Which of these 14 crystals of three elements has a volume per atom of 8.6 Å³, within 1.0 Å³? I answered this with PET-OMat-S+D3(BJ) calculations in UPET, one candidate after another. The mean atomic mass is already known for every candidate and is listed below.

```
candidate         structure  mean atomic mass (u)
LuTaO4                 R-3m                 69.99
AgGaS2                I-42d                 60.43
YAl5N6                P-3m1                 25.65
Cs3HI2               P4/mmm                108.92
MgCd2Se3             P6_3mc                 81.01
Si3GeC4                P3m1                 25.62
CaZnF4             I4_1/amd                 30.24
Al2TeSe                  Cm                 65.13
Al6GaSb7              I-4m2                 77.42
Al3InSb4              I-42m                 85.35
Si3GeO8                Immm                 23.74
CsCdBr3    cubic perovskite                 97.01
CdHgCl4                C2/m                 75.80
ZrHf3O8                C2/m                 62.89
```

Among crystals of three elements, a higher mean atomic mass has mostly gone with a larger volume per atom in earlier results, so I let that guide which candidate to try. I start with CdHgCl4, which gives 25.7 Å³. The result is too high. Next is CaZnF4, whose mean atomic mass is lower at 30.24 u, and it gives 12.2 Å³. Too high, so I move to a lower mean atomic mass and pick Si3GeO8 (23.74 u). The result is 8.3 Å³. This is the crystal I was looking for.